Finding the biaxial strain in the (001) plane that gives SrRuO3 (I4/mcm) a chosen density

My aim was to find the biaxial strain in the (001) plane for which the density of SrRuO3 (I4/mcm) comes to 6.226 g/cm³ with an accuracy of 0.008 g/cm³. I did this with MACE-MPA-0 in MACE 0.3.16. Only -1.6, -0.8, 0, +0.8 and +1.6 % could be used as settings in my runs.

My first run, at −0.8 %, gave 6.304 g/cm³. Because stretching a crystal usually lowers its density, and my value was too high, I tried +0.8 % next and obtained 6.222 g/cm³. That is close enough to the target of 6.226 g/cm³, and the search ended after two runs.